At which biaxial strain in the (110) plane does the effective hole mass of ZrHfTiSiO8 (I-4m2) come to 3.633 mₑ, within 0.030 mₑ? This is found out here by a series of calculations with PBE, carried out in CP2K 2026.2. The choice of settings is limited, since a run can be set up only at -1, 0, +1 and +2 %.

To begin with, a calculation is made at +2 %. It gives 3.462 mₑ. The first run was made at an end of the range, and the value obtained was too low. Only the settings on one side therefore remain, so +1 % is tried next. It gives 3.637 mₑ. The difference from the target, 3.633 mₑ, is now within the tolerance, so the search can be ended. For exactly 3.633 mₑ, a setting of about +1.02 % would be needed, if the runs are interpolated.